The question is which of 9 crystals that contain aluminium has a maximum zone-centre phonon frequency without LO shift of 939.74 cm⁻¹, within 20.00 cm⁻¹. We calculate the maximum zone-centre phonon frequency without LO shift one candidate at a time with PET-OMat-S in UPET. Earlier calculations give the following mean nearest-neighbour distance for each candidate.

| candidate | structure | mean nearest-neighbour distance (Å) |
|---|---|---|
| AlIn3Bi2As2 | Cm | 2.6690 |
| TiAlB4 | Pmmm | 1.9507 |
| HfNbAl3C4 | P-6m2 | 2.0846 |
| Al3Rh2Ir | C2/m | 2.5949 |
| AlGa3BiAs3 | Pm | 2.5252 |
| Mn6AlSn | P-6m2 | 2.5479 |
| Al3CuAs2Te2 | P-4m2 | 2.5254 |
| Al3Ga4N7 | R3m | 1.9271 |
| AlGaInAs3 | P6_3mc | 2.5179 |

Earlier work on crystals that contain aluminium gives a useful rule of thumb: larger mean nearest-neighbour distance, mostly lower maximum zone-centre phonon frequency without LO shift. That is what steers the next pick. We start with HfNbAl3C4. Its maximum zone-centre phonon frequency without LO shift is 818.65 cm⁻¹. That is too low, so we move to a crystal with a smaller mean nearest-neighbour distance: TiAlB4, at 1.9507 Å. It gives 940.97 cm⁻¹. So this is the one, and the search ends here.